Among 15 crystals of space group R3m, we look for a density of 5.235 g/cm³ within 0.300 g/cm³. Candidates are run one after another with r2SCAN+D3(BJ) in VASP. Each candidate's mean atomic mass is known beforehand and given below.

```
candidate,mean atomic mass (u)
Bi7As,192
Sc3SbTe6,102
GaIn3Se2S2,80
AgBiSe2,119
AlGa2InAs4,73
Mg2PI,52
In8SeS7,76
NbSe2,84
GaInS2,62
Mg2PBr,40
Mg2PCl,29
MoTeS,85
Al4AsP3,34
PdPtTeS,115
InS,73
```

For crystals of space group R3m, earlier results mostly pair a higher mean atomic mass with a higher density. Candidates are picked with this in mind. We start with MoTeS, which gives 6.718 g/cm³. Too high. Moving to a lower mean atomic mass, we try GaInS2 (62 u) and get 4.328 g/cm³. Below target, so we choose a higher mean atomic mass. GaIn3Se2S2 (80 u) gives 4.966 g/cm³. Here the search ends, since this is the crystal that was looked for.